**Finding the biaxial strain in the (0001) plane at which Ga3Pt2 (P-3m1) reaches a wanted basal-plane product of resistivity and mean free path**

Using VASP 6.6.1 with PBEsol, we search for the biaxial strain in the (0001) plane at which the basal-plane product of resistivity and mean free path of Ga3Pt2 (P-3m1) equals 14.516 ×10⁻¹⁶ Ω m², allowing 0.020 ×10⁻¹⁶ Ω m². Runs can be performed at -0.75, 0, +0.75 and +1.5 %, but not at any intermediate setting.

A first run at 0 % gives 14.697 ×10⁻¹⁶ Ω m².
The value is above the target. A second run at -0.75 % is needed to find the direction, and gives 14.521 ×10⁻¹⁶ Ω m².
This is within the tolerance, so the search ends here after two runs.